**Screening crystals of space group P4/mmm that contain oxygen for a target band gap**

Which of 9 crystals of space group P4/mmm that contain oxygen has a band gap of 1.707 eV, within 0.070 eV? The band gap is calculated with r2SCAN in VASP 6.6.1 for one candidate at a time. The formation energy of each candidate is known from earlier calculations:

```
candidate   formation energy (eV/atom)
SrTiFe2O6                        -1.98
SrTiAl2O6                        -2.94
LiHf2AlO6                        -2.61
InAgO                            -0.34
BaTiAl2O6                        -2.87
CaTiAl2O6                        -2.94
BaSrHfSnO6                       -3.12
Ca2ScNbO6                        -3.29
BaTi2SnO6                        -2.91
```

For crystals of space group P4/mmm that contain oxygen, earlier results indicate that band gaps mostly fall as formation energies rise. Candidates are chosen accordingly.

First candidate: LiHf2AlO6. Its band gap is 0.361 eV.

The value is too low. Ca2ScNbO6, with a lower formation energy of -3.29 eV/atom, comes next and gives 1.724 eV.

With a target of 1.707 eV, this crystal meets the criterion, and no further crystals are needed.